At which pressure does the volume per atom of Ge2SiN4 (P2_1/m) come to 11.47 Å³, within 0.03 Å³? Calculations with PBEsol in VASP answer this. You may choose from 0, 4, 8 and 12 GPa, and no other settings are possible.

A first calculation at 0 GPa yields 11.70 Å³. So far the result is too high, and it is known that pressure lowers the volume per atom. The search therefore continues with 4 GPa and obtains 11.48 Å³. The target of 11.47 Å³ is now met within the tolerance, and the search is complete.